The target is a volume per atom of 23.134 Å³ for Au3PdSn4 (P2/m), with a tolerance of 0.020 Å³. Runs with PBE in VASP 6.6.1 are made at different values of the strain along [100] under uniaxial stress until it is met. Calculations are available only at -2, -1, 0, +1 and +2 %.

The first setting tried is 0 %. It gives 22.987 Å³. Because stretching a crystal usually gives it more volume, the search can respond to a value that is too low in a definite way. It continues with +2 %. That run gives 23.137 Å³. This lies within the tolerance of the target, and the search ends.